We have 15 crystals that contain zirconium. We want one with an effective electron mass of 1.867 mₑ, give or take 0.060 mₑ. Each candidate is calculated in turn with r2SCAN in VASP. The crystal structures were relaxed beforehand with PBEsol.

Previous calculations already give one property for each candidate. That property is the band gap. The table shows it.

```
candidate   structure  band gap (eV)
ZrHfPb2O6        P4mm            2.6
La2ZrZnO6         R-3            4.3
ZrHfSn2Se8         C2            1.2
ZrZnAl2N4          Pm            2.9
Zr3HfO8            P1            4.2
Zr2HfGeO8       P-4m2            1.5
ZrHf2SnO8          Pm            3.7
BaZr2SnO6        Pmm2            3.2
ZrHfGe2O8        Amm2            1.6
Zr2HfSiO8        R-3m            2.8
SrCaZr2O6       Fm-3m            3.9
ZrSiO4         I4_1/a            4.8
ZrHfGe2O8        C222            3.7
ZrSi2GeO8       I-4m2            2.2
Sr2ZrHfO6      P4/mmm            4.0
```

Earlier results for crystals that contain zirconium show a trend. Those with a larger band gap mostly have a larger effective electron mass. We use this to guide the choice.

The search begins with Zr3HfO8, which gives 1.458 mₑ. Below the target, so we move to a larger band gap. ZrSiO4 (4.8 eV) yields 3.804 mₑ. Drawing a straight line through the last two results gives about 4.3 eV for the band gap. Of those left, La2ZrZnO6 (4.3 eV) is nearest: 1.856 mₑ. That crystal meets the target of 1.867 mₑ. The search ends after three runs.